Which of 14 point defects in crystals that contain indium has a maximum gap near the Fermi level of 0.48 eV, within 0.04 eV? Candidates are calculated one at a time with PBE in Quantum ESPRESSO.

Earlier calculations give the change in volume per atom of each candidate:

| candidate | crystal structure | defect | change in volume (%) |
|---|---|---|---|
| Al3InO6 | R3 | Si-doped, cell of 40 atoms | 0.51 |
| Al2InN3 | Cmc2_1 | 16.7% C | 2.88 |
| AlInO3 | Imma | 16.7% N | 2.86 |
| ScInN2 | P3m1 | O-doped, +3.6% biaxial strain in the (0001) plane, cell of 36 atoms | 0.77 |
| Al3Ga2InN6 | P3m1 | Sn-doped, cell of 36 atoms | 2.65 |
| Y2ScInN4 | Pmmm | C-doped, cell of 32 atoms | 0.74 |
| Sc5In2N7 | R-3m | 20% Ti | -2.48 |
| AlGaIn2O6 | R3 | Hg-doped, cell of 40 atoms | 3.58 |
| Sc2AlIn2N5 | Imm2 | 10% O | 2.28 |
| AlInCu2O4 | P-3m1 | Si-doped, cell of 32 atoms | -0.15 |
| GaInP2 | P3m1 | Zn-doped, cell of 36 atoms | -1.70 |
| YScInN3 | C2/m | 16.7% Ge | 0.12 |
| AlInSbP | R3m | S-doped, cell of 28 atoms | -1.13 |
| AlInCdO4 | R3m | Si-doped, cell of 28 atoms | 0.05 |

The choice is guided by earlier results for point defects in crystals that contain indium: a larger change in volume per atom there mostly comes with a larger maximum gap near the Fermi level.

First, AlInO3 with 16.7% N is calculated. Its maximum gap near the Fermi level is 0.74 eV. To lower the result, Sc2AlIn2N5 with 10% O is tried, with a smaller change in volume per atom of 2.28 %. It gives 0.62 eV. Too high. A candidate with a smaller change in volume per atom is next, O-doped ScInN2 (0.77 %), which gives 0.77 eV. O-doped ScInN2 runs against the heuristic: its result lies further from the target. Other factors than change in volume per atom matter, so the search continues. Next, with a smaller change in volume per atom: Si-doped AlInCdO4 (0.05 %), giving 0.88 eV. Against the rule of thumb, Si-doped AlInCdO4 moved the result away from the target. Change in volume per atom alone does not decide, and the search goes on. To lower the result, Zn-doped GaInP2 is tried, with a smaller change in volume per atom of -1.70 %. It gives 0.49 eV. The search stops here, since this crystal matches 0.48 eV.